# Effective hole mass among crystals of three elements

The question addressed here is which of 11 crystals of three elements has an effective hole mass of 0.48 mₑ, within 0.08 mₑ. The effective hole mass is calculated for one candidate at a time with PBE in Quantum ESPRESSO. The crystal structures used in these calculations had previously been relaxed with PBEsol.

The table below lists the minimum direct gap of every candidate, taken from earlier calculations.

| candidate | minimum direct gap (eV) |
|---|---|
| Al2InN3 (Cm) | 1.7 |
| Sc2AlN3 (Cmc2_1) | 0.8 |
| In2BN3 (P3m1) | 0.4 |
| Ti3SiO8 (P2/m) | 1.5 |
| InAlSb2 (P-4m2) | 0.5 |
| Al2PN (Cm) | 0.6 |
| YTaO4 (I-4m2) | 3.2 |
| CaCd2As2 (P-3m1) | 0.4 |
| MgSiN2 (I-42d) | 3.7 |
| HfSnO4 (P-4m2) | 2.1 |
| ZnHgS2 (P3m1) | 0.5 |

The choice of candidates rests on earlier findings for crystals of three elements, according to which their minimum direct gaps and effective hole masses mostly increase together.

1. The initial candidate, Al2InN3, gives a value of 0.58 mₑ.
2. As the result is too high, Sc2AlN3 is chosen next, its minimum direct gap of 0.8 eV being smaller. It produces 0.42 mₑ.

This crystal is therefore the one sought, and the search concludes.